The question here is which share of Pt replaced by Ni brings the lattice parameter a of TiPt8 (I4/mmm) to 8.2619 Å within 0.0030 Å. It is answered with PBEsol calculations in VASP. At settings other than 0, 4.17, 6.25 and 12.5 %, no runs could be done.

At 0 %, the first calculation gives 8.2963 Å.

With the first run at the limit of the range and its value too high, only the settings on the far side were left to try. 4.17 % came next and gave 8.2745 Å.

A linear estimate based on the last two runs points to about 6.6 %. We therefore run at 6.25 %, the closest available setting, and obtain 8.2637 Å.

The result lies close enough to 8.2619 Å to count as a match, and the search stopped here.

The runs described so far are summarised below in the order in which they were made.

\begin{tabular}{lr}
\hline
share replaced (\%) & a (Å) \\
\hline
0 & 8.2963 \\
4.17 & 8.2745 \\
6.25 & 8.2637 \\
\hline
\end{tabular}